**Screening crystals of space group Pmm2 for a given effective electron mass**

Target: effective electron mass = 0.63 mₑ ± 0.03 mₑ. Candidates: 16 crystals of space group Pmm2. Method: PBE in GPAW 26.7.0, one candidate per run. The minimum direct gap of each candidate is known from earlier calculations and is listed below.

```
candidate     minimum direct gap (eV)
Ca2TiSnO6                         3.2
CaZr2PbO6                         3.3
Pb2SeS                            0.4
Mg2ScTaO6                         2.9
Mg2Cd2Te2SeS                      1.1
CaCdAsBr                          1.5
MgZn3O4                           1.2
Cs2Pb2I3Cl3                       1.9
CdHgPCl                           1.2
CdPb3Te3S                         0.9
Zr3HfS8                           1.0
ScTaPb2O6                         2.8
Hf3SnO8                           2.7
BaZr2SnO6                         3.1
BaCaZr2O6                         3.6
BaSrTi2O6                         2.3
```

In earlier results for crystals of space group Pmm2, the effective electron mass mostly rises with the minimum direct gap: a larger minimum direct gap goes with a larger effective electron mass. The candidates are chosen accordingly.

The first candidate is CaZr2PbO6, with an effective electron mass of 0.90 mₑ. Too high. Next: BaSrTi2O6, with a smaller minimum direct gap (2.3 eV). Result: 0.63 mₑ. With this result the crystal matches the target of 0.63 mₑ within the tolerance, and the search stops.